For HfTi (Pmm2) I wanted the strain along [100] under uniaxial stress at which the mean nearest-neighbour distance reaches 2.8197 Å, within 0.0008 Å. I searched for it with PET-OMat-S calculations in UPET. The settings are limited to -1, 0, +1 and +2 %, so any run has to use one of them.

The first run, at +2 %, gave 2.8354 Å. The value so far is too high. Since stretching a crystal usually moves its atoms apart, I moved to 0 %, which gave 2.8255 Å. Following a straight line through the last two runs leads to about -1.2 %. The nearest available setting, -1 %, gave 2.8198 Å. Since this lies within the tolerance, no further runs were needed. The search took three runs in total.